# Tuning the lattice parameter a of TaNbN2 (P2/m) by pressure

The pressure giving a lattice parameter a of 5.296 Å ± 0.003 Å for TaNbN2 (P2/m) is sought. Runs are made with LDA in VASP. Calculations can be carried out at 0, 3, 6 and 12 GPa and at no other settings.

At 0 GPa, 5.349 Å is obtained. The value so far is too high. Since pressure usually shortens the lattice parameters, the next setting was taken on the side this indicates: 3 GPa, which gave 5.335 Å.

A straight line through the last two runs reaches the target at about 11.4 GPa. The nearest available setting, 12 GPa, gives 5.295 Å. This falls within the tolerance, so no further settings were tried.